Finding a crystal with a chosen density among crystals of two elements

PBEsol+D4 calculations in GPAW, one candidate at a time, are used to find which of 12 crystals of two elements has a density of 4.93 g/cm³ to within 0.40 g/cm³. Known mean atomic mass of each candidate:

```
candidate           mean atomic mass (u)
CaC2 (I4/mmm)                       21.4
KBr (rock salt)                     59.5
CdS (wurtzite)                      72.2
Ti3Sn (Fm-3m)                       65.6
LiH (rock salt)                      4.0
Ti3Pt (Pm-3n)                       84.7
NbRu (CsCl type)                    97.0
TiRh (CsCl type)                    75.4
PbTe (CsCl type)                   167.4
Co3W (Cu3Au type)                   90.2
TiSi (Cmmm)                         38.0
MnPt3 (Cu3Au type)                 160.0
```

The choice of candidates follows a trend seen earlier for crystals of two elements. Those with a higher mean atomic mass mostly have a higher density.

The first candidate is TiRh. Its density comes out as 8.72 g/cm³. Too high, so a crystal with a lower mean atomic mass is next: TiSi (mean atomic mass 38.0 u). It gives 4.54 g/cm³. This crystal matches the target within the tolerance, which ends the search after two runs.